**Adjusting the share of Co replaced by Ir until Co4C (Pm-3m) has the wanted mean nearest-neighbour distance**

You want to know what share of Co replaced by Ir brings the mean nearest-neighbour distance of Co4C (Pm-3m) to 2.10 Å, give or take 0.01 Å. I find out with PET-OMat-S in UPET. Keep in mind that the setup allows 0, 25, 50, 75 and 100 % and nothing else.

At 25 %, the first run comes out at 2.05 Å. The value is too low. With only one run I cannot tell the direction, so I try 75 % next and get 2.14 Å. The linear estimate from the last two runs puts the target at about 53 %. At 50 %, the closest setting I can use, the value is 2.10 Å. This meets the target 2.10 Å within the tolerance, so no further runs are needed.